### Determination of the share of Sn replaced by Ge that yields a target maximum zone-centre vibration frequency in SnO (P4/nmm)

Using the unnamed code at the r2SCAN+rVV10 level, we search for the share of Sn replaced by Ge at which the maximum zone-centre vibration frequency of SnO (P4/nmm) equals 524 cm⁻¹ within 3 cm⁻¹. The available runs are restricted to settings of 0, 25, 50, 75 and 100 %.

We begin at 75 %, which gives 574 cm⁻¹. Because the value is too high and one run alone does not reveal which way to proceed, a second calculation at 50 % is carried out. It returns 569 cm⁻¹. The direction was right but the step too small. A run at 25 %, further along, gives 551 cm⁻¹. Moving further in the same direction, a run at 0 % is performed, giving 522 cm⁻¹. With this result inside the tolerance, the search is complete after four runs in total.

The following table summarises all runs in the order in which they were performed.

```
share replaced (%)  max. vibration at Γ (cm⁻¹)
75                                         574
50                                         569
25                                         551
0                                          522
```